Screening of crystals that contain germanium for a target band gap

Which of 13 crystals that contain germanium has a band gap of 3.497 eV, within 0.090 eV? The band gap is calculated with AM05 in VASP, one candidate at a time. The crystal structures were relaxed beforehand with PBE.

The following table gives the mean atomic mass, already known, for every candidate.

```
candidate,mean atomic mass (u)
ZrGeO4 (P4/nbm),37.98
Pt4Si3Ge (Pm),117.15
Ti8Si7Ge (P2/m),40.76
SiGe2C (R3m),46.34
ZnCdGeSnO6 (R3),46.51
NiPdGe2 (Pmn2_1),77.59
SrCaGe (Pnma),66.78
Li2GeSe2S (Cc),46.09
TiCo6Si3Ge3 (P3m1),54.12
In2SiGeO7 (Cm),40.21
HfGe2SnO8 (Cm),47.54
Ge3N4 (P6_3/m),39.13
SiGe3 (P3m1),61.49
```

In earlier results for crystals that contain germanium, the mean atomic mass and the band gap mostly change in opposite directions: a higher mean atomic mass is accompanied by a smaller band gap. The choice of candidates follows this trend.

Starting with ZnCdGeSnO6, the result is 1.508 eV. As the value lies below the target, ZrGeO4 is selected, having a lower mean atomic mass of 37.98 u. It gives 3.446 eV. This is the crystal that was sought, and the search ends after two runs.